The aim is to find, among 13 crystals of space group Pm that contain silver, one with a Young's modulus of 157.21 GPa within 4.00 GPa. Candidates are calculated one by one using MACE-MPA-0 in MACE 0.3.16.

Each candidate's volume per atom has already been calculated. The values are summarised in the table below.

<table>
<tr><th>candidate</th><th>volume per atom (Å³)</th></tr>
<tr><td>AlNiCu2Ag</td><td>13.662</td></tr>
<tr><td>Ni4CuAg7Sn4</td><td>16.903</td></tr>
<tr><td>Co5Cu2Ag</td><td>12.123</td></tr>
<tr><td>NiCuAg4Sn2</td><td>17.490</td></tr>
<tr><td>Al2Ni2Cu3Ag3</td><td>14.261</td></tr>
<tr><td>Zn3Ag3Sn2</td><td>19.618</td></tr>
<tr><td>NiAgPt2Si4</td><td>14.910</td></tr>
<tr><td>NiCu3Ag2Sn2</td><td>15.813</td></tr>
<tr><td>NiAg2PtSi4</td><td>17.130</td></tr>
<tr><td>NiCuAgSn</td><td>15.581</td></tr>
<tr><td>Cd3Ni2Ag2Sn3</td><td>20.582</td></tr>
<tr><td>Co10AgPd3</td><td>12.580</td></tr>
<tr><td>Cu2Ag10Sn3Sb</td><td>18.767</td></tr>
</table>

In earlier results for crystals of space group Pm that contain silver, crystals whose volume per atom is larger mostly have a Young's modulus that is lower. This trend steers the search.

1. The calculation for NiCuAgSn, the first candidate, yields a Young's modulus of 73.74 GPa.
2. The last result is short of the target, so the search moves to Co5Cu2Ag, which has a smaller volume per atom (12.123 Å³). It returns 155.59 GPa.

The value is close enough to 157.21 GPa, so this is the crystal required.